Aim: find the biaxial strain in the (010) plane at which TiNbV2O8 (C2/m) has a density of 4.83 g/cm³ (tolerance 0.01 g/cm³). Method: PBE, run in the unnamed code. Calculations are limited to the settings -1, -0.5, 0, +0.5 and +1 %.

Starting at +0.5 % gives 4.73 g/cm³. -0.5 % next, because the value is too low and stretching a crystal usually lowers its density. Result: 4.80 g/cm³.

From a linear estimate the target lies at about -0.93 %. The run at -1 %, as near as is available, gives 4.83 g/cm³. This is close enough to 4.83 g/cm³, so the search ends here, after three runs.

Each of the runs above appears in the following table, in chronological order.

| strain (%) | density (g/cm³) |
|---|---|
| 0.5 | 4.73 |
| -0.5 | 4.80 |
| -1 | 4.83 |